Which of 11 crystals of two elements has a density of 4.234 g/cm³, within 0.200 g/cm³? The density is calculated for one candidate at a time with PBEsol in the unnamed plane-wave code.

Known values of mean atomic mass for the candidates:

\begin{tabular}{lrr}
\hline
candidate & structure & mean atomic mass (u) \\
\hline
AlNi2 & P-3m1 & 48.1 \\
PbAu2 & cubic Laves & 200.4 \\
Mo3N4 & Pm-3m & 49.1 \\
GeSn2 & P6\_3/mmc & 103.3 \\
NiSn3 & Cu3Au type & 103.7 \\
Fe2As & P4/nmm & 62.2 \\
BaO & NiAs type & 76.7 \\
CaF2 & Pmc2\_1 & 26.0 \\
Li2Ca & cubic Laves & 18.0 \\
TiSi & Pm & 38.0 \\
CdSe & R3m & 95.7 \\
\hline
\end{tabular}

Earlier results for crystals of two elements show that a higher mean atomic mass mostly goes with a higher density. This guides the choice of candidates. Starting with Mo3N4 gives 7.905 g/cm³. Above the target. The search turns to Li2Ca, whose mean atomic mass is 18.0 u, a lower value. Its result is 1.098 g/cm³. The last two points, joined by a straight line, reach the target near a mean atomic mass of 32.3 u. TiSi is the nearest candidate left (38.0 u). It gives 4.349 g/cm³. The search ends with this crystal, after three runs. Its result is within the tolerance.